### Adjustment of share of Mo replaced by Ag to reach a target density of states near the Fermi level in NbWMo (P3m1)

To establish the share of Mo replaced by Ag that gives NbWMo (P3m1) a density of states near the Fermi level of 0.63 states/eV per atom, within 0.01 states/eV per atom, a series of PBEsol calculations is run in GPAW 26.7.0. Calculations are available only at 0, 11.11, 16.67 and 25 %.

Starting at 25 %, the calculation gives 0.72 states/eV per atom. A value that is too high at the very edge of the range leaves only one direction open. Accordingly, 16.67 % is tried next, with a result of 0.66 states/eV per atom. The last two results, joined by a straight line, point to about 12.5 %. The nearest available setting is used, at 11.11 %, and gives 0.63 states/eV per atom. With this result inside the tolerance, the search is complete after three runs.

The following table gives all runs in the order in which they were made.

```json
[
  {"share replaced (%)": 25, "DOS within 0.4 eV of the Fermi level (states/eV per atom)": 0.72},
  {"share replaced (%)": 16.67, "DOS within 0.4 eV of the Fermi level (states/eV per atom)": 0.66},
  {"share replaced (%)": 11.11, "DOS within 0.4 eV of the Fermi level (states/eV per atom)": 0.63}
]
```